Screening crystals with the rock-salt structure for a given lattice parameter a

We search 9 crystals with the rock-salt structure for a lattice parameter a of 6.0953 Å, within 0.0800 Å. Each candidate is calculated in turn with PET-MAD-S 1.6+D3(BJ) in UPET 0.3.1.

The table below gives the known mean atomic mass of each candidate.

```
candidate  mean atomic mass (u)
BaTe                      132.5
SrO                        51.8
BaS                        84.7
MgO                        20.2
MgS                        28.2
NaH                        12.0
BaO                        76.7
BaSe                      108.2
AgI                       117.4
```

Among crystals with the rock-salt structure, earlier results link a higher mean atomic mass to a larger lattice parameter a in most cases. This guides the search.

We start with NaH. The calculated lattice parameter a is 4.7161 Å. The result is too low. We turn to a higher mean atomic mass and choose BaO (76.7 u). It yields 5.5199 Å. The last two results suggest, on a straight line, a mean atomic mass of about 123.0 u. So AgI comes next, with 117.4 u. It gives 6.1000 Å. This is the crystal that was looked for. The search took three runs.